# The share of Se replaced by S at which Sb2Se3 (Pnma) reaches the wanted formation energy

For Sb2Se3 (Pnma), we want a formation energy of -0.3619 eV/atom (within 0.0050 eV/atom) and ask which share of Se replaced by S gives it. Calculations with MACE-MPA-0+D3(BJ) in MACE 0.3.16 were used to find out. Only the settings 0, 33.3, 66.7, 91.7 and 100 % were possible for the runs.

The first run, at 33.3 %, gives -0.3131 eV/atom. This is too high, and one run cannot tell us which way to go, so we tried 0 % next. It gives -0.2901 eV/atom. The direction was wrong. On the other side, at 66.7 %, the result is -0.3528 eV/atom. We moved in the right direction, just not far enough. Going on to 91.7 % gives -0.3785 eV/atom. Neither 66.7 % nor 91.7 % gets within the tolerance of the target, even though -0.3619 eV/atom lies between their results and no setting lies between them. The best we have is 66.7 % at -0.3528 eV/atom. Interpolating linearly gives an estimate of about 75.6 %.